Goal: an electron affinity of 2.9 eV ± 0.1 eV among 10 films with (110) faces. Candidates are calculated one by one (PBEsol, the unnamed code). Band gap for each candidate, from earlier calculations:

\begin{tabular}{lrrr}
\hline
candidate & crystal structure & film & band gap (eV) \\
\hline
MgSiO3(110) & Cmcm & 5.2 Å & 3.6 \\
GaAlAs2(110) & I-42d & 6.0 Å & 0.2 \\
NaPN2(110) & I-42d & 8.8 Å & 2.9 \\
AlGaInP3(110) & C222\_1 & 15.9 Å & 0.7 \\
Sr2SnO4(110) & Cmce & 13.0 Å & 2.4 \\
Cs2Pt3Se2S2(110) & Fmm2 & 5.6 Å & 0.3 \\
CdGeAs2(110) & – & 8 Å, As at the surface & 0.6 \\
In2SbAs(110) & I-42d & 6.7 Å & 0.2 \\
ZnTe(110) & zinc blende & 17.3 Å & 1.6 \\
BaSe(110) & rock salt & 9.3 Å & 1.9 \\
\hline
\end{tabular}

In earlier results for films with (110) faces, band gaps and electron affinities mostly move in opposite directions, a larger band gap going with a smaller electron affinity. This guides the choice.

For Cs2Pt3Se2S2(110), tried first, the electron affinity comes out at 3.1 eV. Too high, hence CdGeAs2(110), with band gap 0.6 eV, which is larger. It gives 4.4 eV. Against the rule of thumb, CdGeAs2(110) lands further from the target. Band gap alone does not decide, and the search goes on. To come down, the search turns to a larger band gap: Sr2SnO4(110) (band gap 2.4 eV) yields 2.9 eV. This matches 2.9 eV within the tolerance, so this crystal is the one looked for.